Search log for LaLuTaNbO8 (P2): which biaxial strain in the (010) plane gives a volume per atom of 12.399 Å³, with a tolerance of 0.020 Å³? Each point is a PBEsol calculation in VASP. Of all possible settings, only -2, -1, 0, +1 and +2 % can be used in a run.

Starting point 0 % yields 12.646 Å³. Result too high at this point. It is known that stretching a crystal usually gives it more volume. Following that, −2 % was tried and gave 12.409 Å³. Close enough to 12.399 Å³. Done after two runs.